This entry records the search for the pressure at which the lattice parameter a of Y2AlIn2N5 (Imm2) reaches 3.2706 Å, within 0.0020 Å. Each run is a PBE calculation performed in VASP. Calculations are available only at the following settings: 0, 3, 6 and 9 GPa.

The first run, at 0 GPa, gives 3.3033 Å. So far the result is too high. It is known that pressure usually shortens the lattice parameters. The search therefore moves to 3 GPa, which yields 3.2857 Å. The straight line defined by the last two runs meets the target at approximately 5.6 GPa. The next run is therefore made at 6 GPa, the nearest available setting, giving 3.2693 Å. The deviation from the target is within the tolerance, and the search stops here.